The aim is to find the biaxial strain in the (001) plane at which the minimum direct gap of Al2Ag2SeS3 (C2) reaches 1.498 eV, to within 0.010 eV. Calculations with PBEsol in VASP are used for this. Runs can be performed only at -3, -1.5, 0, +1.5 and +3 %.

Starting at -1.5 % gives 1.692 eV. This lies above the target, and one point gives no direction. A second run at -3 % returns 1.753 eV. A straight line through the last two runs reaches the target at about +3.3 %. The nearest available setting is +3 %, which gives 1.492 eV. That is close enough to 1.498 eV, and the search finishes here.